We search for the share of Si replaced by Ge at which the density of AlCo2Si2 (P-3m1) equals 5.58 g/cm³ within 0.09 g/cm³, using PBEsol in VASP. Runs can only be done at 0, 25, 50, 75 and 100 %. Nothing in between is available.

We start at 50 % and obtain 6.48 g/cm³. The value is above the target. To find the direction, a second run is made at 100 %, giving 7.29 g/cm³. Wrong direction: the next setting is 25 %, on the opposite side, and it yields 6.02 g/cm³. The value moved toward the target without reaching it. Going further, to 0 %, gives 5.54 g/cm³. This meets the tolerance, which ends the search after four runs. An exact value of 5.58 g/cm³ would lie at about 2.1 %, by interpolation between runs.